The question is this. Which of 10 crystals with the bcc structure has a bulk modulus of 205 GPa, within 10 GPa? The bulk modulus is calculated for one candidate at a time, with MACE-MPA-0 in MACE.

The table below gives the mean nearest-neighbour distance of each candidate, taken from earlier calculations.

| candidate | mean nearest-neighbour distance (Å) |
|---|---|
| W | 2.749 |
| Sb | 3.266 |
| Mo | 2.729 |
| Mn | 2.426 |
| V | 2.580 |
| Sr | 4.128 |
| Ta | 2.874 |
| Cr | 2.481 |
| Li | 2.970 |
| Rb | 4.861 |

Earlier results suggest a rule that holds for crystals with the bcc structure. Where the mean nearest-neighbour distance is larger, the bulk modulus is mostly lower. We follow this rule in choosing candidates.

A first calculation, for Mo, gives a bulk modulus of 307 GPa.

The value is too high. A larger mean nearest-neighbour distance is called for, so Sb comes next (3.266 Å). The result is 64 GPa.

The last two results define a straight line. It reaches the target at a mean nearest-neighbour distance of about 2.954 Å. Among those left, Li is closest, at 2.970 Å, and gives 17 GPa.

Contrary to the guide, Li took us further from the target. Evidently the mean nearest-neighbour distance does not decide everything. We go on. Since the value is too low, a crystal with a smaller mean nearest-neighbour distance comes next. That is W, at 2.749 Å, and it yields 368 GPa.

A linear estimate from the last two results points to a mean nearest-neighbour distance near 2.852 Å. The closest candidate left is Ta, with 2.874 Å. Its value is 203 GPa.

The result matches the target of 205 GPa. This crystal is the one sought.